Calculations with PET-MAD-S 1.6 in UPET 0.3.1 are used to find at which biaxial strain in its plane the maximum zone-centre phonon frequency without LO shift of WMoSe4 (single layer) comes to 339.36 cm⁻¹, within 0.40 cm⁻¹. Runs could be performed at -2, -1, 0, +1 and +2 % and at no other settings.

To begin with, a run at 0 % gives 338.50 cm⁻¹. A second run at +2 % is needed, because the value is too low and one run does not reveal which way to move. It gives 333.30 cm⁻¹.

Going the other way to -2 % gives 342.12 cm⁻¹, since the last step led away from the target. The last two runs, joined by a straight line, point to about -0.7 %. The closest available setting, -1 %, gives 340.63 cm⁻¹. In the end, none of the available settings is suitable. The target of 339.36 cm⁻¹ sits between the results of -1 % and 0 %, neither of which is close enough. The best available is 0 %, at 338.50 cm⁻¹, while linear interpolation points to about -0.4 %.